**Finding the right biaxial strain in the (001) plane for a chosen density in Ge (diamond)**

At which biaxial strain in the (001) plane does the density of Ge (diamond) reach 5.45 g/cm³, within 0.01 g/cm³? Calculations with PBEsol in Quantum ESPRESSO can answer this. Runs were possible at a fixed set of settings only. These were -3.6, -2.4, -1.2 and 0 %.

A first calculation at -1.2 % gives 5.37 g/cm³. The search tries -2.4 % next and gets 5.45 g/cm³. The reason for this choice is simple. The value was too low, and stretching a crystal usually lowers its density. The target is reached, and the search ends after two runs.